We search for the share of Al replaced by Sc that brings the volume per atom of Al3GaO6 (R3) to 10.5 Å³ within 0.1 Å³, using SevenNet-0 in SevenNet. The available runs cover 0, 33.3, 66.7 and 100 % and no settings in between.

Starting at 100 %, the result is 11.5 Å³. The search opens at the extreme end of the range, and the result there is too high. That leaves settings on one side only. We run 66.7 % next and obtain 10.5 Å³. This is close enough to 10.5 Å³ to meet the tolerance, so no further runs follow.